In this exercise, the pressure is varied until the volume per atom of W2Te3Se (P-3m1) equals 21.7 Å³ within 0.1 Å³. The values are calculated with PBE+D3(BJ) using VASP. The admissible settings for a run are 0, 1, 2 and 4 GPa. No other values can be treated.

Starting at 2 GPa, we obtain 22.3 Å³. We know from physics that pressure lowers the volume per atom. With the present value too high, the appropriate next setting is 4 GPa, and the calculation there gives 21.7 Å³. This value is close enough to 21.7 Å³, and the search is complete after two runs.